The workflow varies the share of Ga replaced by Gd for Ga2O3 (R-3c). It stops when the calculated volume per atom is within 0.200 Å³ of 11.242 Å³. All runs use HSE06 in the unnamed plane-wave code. Runs are possible only at the following settings: 0, 25, 50, 75 and 100 %.

The search starts at 25 %. The result is 10.724 Å³. This value is too low. A single run does not show which direction raises it. A second run is therefore made at 0 %. It gives 9.629 Å³.

The change moved the value away from the target. The next run therefore goes the other way, to 75 %. It gives 13.572 Å³. The results at 25 % and 75 % bracket the target. The next run therefore uses 50 %, which lies between them. It gives 11.278 Å³. The target of 11.242 Å³ is reached within the tolerance. The search stops after four runs.